Here the search is over 8 crystals of three elements for a formation energy of −2.88 eV/atom, allowing 0.10 eV/atom. The calculations are done one at a time with LDA in SIESTA.

Earlier calculations give the mean nearest-neighbour distance for every candidate, listed below.

\begin{tabular}{lrr}
\hline
candidate & structure & mean nearest-neighbour distance (Å) \\
\hline
TiSnBr6 & Fm-3m & 2.52 \\
Ti5SiC6 & P31m & 1.99 \\
Ga3As2N & Cmc2\_1 & 2.12 \\
Si2Ge3Pb & I-4m2 & 2.46 \\
TiNbO4 & I4\_1/a & 1.90 \\
Rb2Mg5Sn3 & I4/mmm & 3.07 \\
Ga2PN & Cm & 2.05 \\
HfGeO4 & I4\_1/amd & 1.81 \\
\hline
\end{tabular}

Earlier results show that, for crystals of three elements, those with a larger mean nearest-neighbour distance mostly have a higher formation energy. The choice of candidates follows this.

For the first calculation I took Ga2PN. The result is −0.49 eV/atom.

This is too high. Going to a smaller mean nearest-neighbour distance leads to HfGeO4, at 1.81 Å, which gives −2.95 eV/atom.

This crystal matches the target within tolerance, which ends the search.